We wanted to find the share of Se replaced by Te at which Zn2CdSe3 (P3m1) had a lattice parameter a of 4.218 Å, give or take 0.010 Å. For that we ran PET-OMat-S+D3(BJ) in UPET 0.3.1. Only the settings 0, 33.3, 66.7 and 100 % are admissible for the calculations.

Our first try was at 100 %, which came out at 4.396 Å.

That first run, at the outermost setting, gave a value that was too high. Nothing lay past it, so we went the other way to 33.3 %, and the result was 4.213 Å.

So we had hit the target within the tolerance and stopped.

Between the runs, an interpolation put exactly 4.218 Å at roughly 35.1 %.